# Search over share of As replaced by Sb for a given density of KMgAs (P4/nmm)

Using VASP with PBEsol, a series of runs is made to locate the share of As replaced by Sb at which the density of KMgAs (P4/nmm) matches 2.994 g/cm³ to within 0.020 g/cm³. The available runs are restricted to 0, 25, 50, 75 and 100 %.

Run one is made at 75 % and gives 3.182 g/cm³. Too high so far. A second run, needed to establish the direction, is made at 50 % and returns 3.084 g/cm³. A straight line through the last two runs reaches the target at about 27 %. The nearest available setting is 25 %, which gives 2.996 g/cm³. The result is within tolerance, which concludes the search.